Target: elastic constant C11 of 52.12 GPa, within 10.00 GPa, among 9 crystals that contain silicon. Method MACE-MPA-0, program MACE, one candidate per run.

The table below lists the volume per atom for each candidate, as obtained in earlier calculations.

```
candidate   structure  volume per atom (Å³)
Li2CdSiTe4        I-4                  31.7
SrSi2Pb2        P-3m1                  28.7
SrMnSi2        I4/mmm                  20.8
SiGeSn2         P-4m2                  27.8
FeCo2Si       Heusler                  11.1
Cs2SiPbO4       P-3m1                  17.7
WMoSi2Ge2      P4/mmm                  14.5
SiSnSb2        P4/mmm                  24.1
Cr3MoSi4           R3                  13.2
```

Among crystals that contain silicon, earlier results indicate that a larger volume per atom mostly goes with a lower elastic constant C11. The choice of candidates was guided by this.

For Cr3MoSi4, taken first, the elastic constant C11 is found to be 306.28 GPa. To bring the value down, SiGeSn2 is calculated (volume per atom 27.8 Å³, larger): 97.89 GPa. Linear estimate: volume per atom about 31.0 Å³. The closest remaining candidate is Li2CdSiTe4, at 31.7 Å³. Result: 34.59 GPa. The target corresponds, by a straight line through the two latest results, to a volume per atom of about 30.6 Å³. SrSi2Pb2 is closest at 28.7 Å³. It gives 57.15 GPa. This crystal is the one sought, and the search ends here.